The question is which of 10 films with (010) faces that contain molybdenum has a work function of 4.51 eV, within 0.02 eV. I calculate the work function with LDA in SIESTA, one candidate at a time.

The mean nearest-neighbour distance of each candidate is known from earlier calculations and appears in the table below.

```
candidate       crystal structure                     film  mean nearest-neighbour distance (Å)
Ta2Cr3Mo5(010)                  –  11 Å, Ta at the surface                                2.568
CrMo(010)                       –  11 Å, Cr at the surface                                2.497
Ti2Cr3Mo5(010)                  –  11 Å, Ti at the surface                                2.565
V2Cr3Mo5(010)                   –   11 Å, V at the surface                                2.540
Fe2Co3Mo(010)                   –  12 Å, Mo at the surface                                2.388
TiTaMo2(010)                    –   9 Å, Ti at the surface                                2.653
TaNbMo2(010)                    –   9 Å, Nb at the surface                                2.700
TiNbMo2(010)                 Imm2                    4.4 Å                                2.553
TaMo(010)                       –   9 Å, Ta at the surface                                2.699
TaWMo2(010)                     –    9 Å, W at the surface                                2.660
```

Earlier results for films with (010) faces that contain molybdenum show that those with a larger mean nearest-neighbour distance mostly have a smaller work function, and I use that to guide the choice. I start with Fe2Co3Mo(010), which gives 4.57 eV. The value is too high. Next is V2Cr3Mo5(010), with a larger mean nearest-neighbour distance of 2.540 Å, and it gives 4.51 eV. This meets the target 4.51 eV within the tolerance, and the search ends with this crystal.